**Adjusting share of Se replaced by Te to set the lattice parameter a of ZnHgSe2 (P3m1)**

The aim is to find the share of Se replaced by Te at which the lattice parameter a of ZnHgSe2 (P3m1) equals 4.39 Å to within 0.01 Å. Calculations were performed with Stillinger-Weber in LAMMPS. The computed settings are restricted to 0, 16.7, 66.7, 83.3 and 100 %.

The first run, at 0 %, gives 4.15 Å. An end setting was used first and its value is too low. Only one side is left to search, and 16.7 % comes next, with 4.20 Å.

A straight line through the last two runs reaches the target at about 80 %. The nearest available setting is 83.3 %, which gives 4.37 Å. The value approached the target but did not reach it. The next run, at 100 %, yields 4.43 Å. Neither 83.3 % nor 100 %, which are neighbouring settings, gives a result within the tolerance of the target, although the target of 4.39 Å lies between their results. The closer of the two is 83.3 %, at 4.37 Å. The target would be reached at about 89 % on a straight line between them.